The aim is to find the pressure at which the minimum direct gap of SrSiO3 (cubic perovskite) reaches 4.812 eV, within 0.040 eV. Calculations with r2SCAN in the unnamed code answer this. The set of possible settings was limited to 0, 5, 10 and 15 GPa.

The first run, at 0 GPa, gives 4.480 eV.
Since the first setting lies at one end of the range, a result that is too low leaves only one side open. The search moves to 5 GPa. This run gives 4.801 eV.
The result falls within the tolerance. In total, the search took two runs.